This memo describes a search for the thickness of a film with (110) faces at which HfSiO4 (I4_1/amd) has a band gap of 4.478 eV, within 0.030 eV. Each run is a calculation with PBEsol in GPAW. Only the settings 4.6, 7, 9.3 and 11.6 Å can be used for the calculations.

The first run, at 4.6 Å, gives 4.011 eV. The starting setting sat at the edge of what is available, and the value it produced is too low. That leaves only settings on one side. Running 9.3 Å next gives 4.473 eV. With this result inside the tolerance, the search for 4.478 eV is complete after two runs.